A target surface energy among films that contain tungsten

We're looking through 8 films that contain tungsten for a surface energy of 2.0 J/m², with a tolerance of 0.1 J/m². The surface energy of each candidate is calculated with r2SCAN in GPAW 26.7.0 as we go.

The table below lists the mean nearest-neighbour distance of each candidate, known from earlier calculations.

```json
[
  {"candidate": "WSi2(0001)", "crystal structure": "P6_222", "film": "8.8 Å", "mean nearest-neighbour distance (Å)": 2.4880},
  {"candidate": "WMo(010)", "crystal structure": "Cmme", "film": "8.9 Å", "mean nearest-neighbour distance (Å)": 2.6694},
  {"candidate": "ReW3(010)", "crystal structure": "Immm", "film": "8.9 Å", "mean nearest-neighbour distance (Å)": 2.6625},
  {"candidate": "WMoSi4(100)", "crystal structure": "Cmmm", "film": "9.0 Å", "mean nearest-neighbour distance (Å)": 2.5305},
  {"candidate": "WMoSi3Ge(010)", "crystal structure": "Amm2", "film": "9.1 Å", "mean nearest-neighbour distance (Å)": 2.5318},
  {"candidate": "NbW(010)", "crystal structure": "Cmmm", "film": "9.1 Å", "mean nearest-neighbour distance (Å)": 2.7303},
  {"candidate": "WMo2(0001)", "crystal structure": "CdI2 type", "film": "10.9 Å", "mean nearest-neighbour distance (Å)": 2.5963},
  {"candidate": "W2MoSi6(001)", "crystal structure": "C222", "film": "19.8 Å", "mean nearest-neighbour distance (Å)": 2.5206}
]
```

So for films that contain tungsten, earlier results say the mean nearest-neighbour distance and the surface energy mostly rise together. A larger mean nearest-neighbour distance tends to mean a higher surface energy, and we pick on that basis. Our first calculation is for WMo2(0001), which comes to 3.2 J/m². The value is too high. A crystal with a smaller mean nearest-neighbour distance is taken next, WSi2(0001) (2.4880 Å), and gives 2.0 J/m². This is the crystal that meets 2.0 J/m², and we stop.